The problem is to find the strain along [100] under uniaxial stress at which the uniaxial stress of Hf3TiO8 (Immm) reaches 5.7 GPa, within 1.0 GPa. Calculations with PBEsol in VASP 6.6.1 are used to answer it. Calculations are available only at the following settings: -3, -1.5, +1.5 and +3 %.

A first calculation at +3 % gives a value of 10.8 GPa. Because more stretching needs more tensile stress, a result that is too high tells us on which side of the current setting to look. The next run uses +1.5 % and yields 5.6 GPa.

This lies within the tolerance of the target, and the search ends here after two runs. By interpolation between the runs, a value of precisely 5.7 GPa would be expected at about +1.53 %.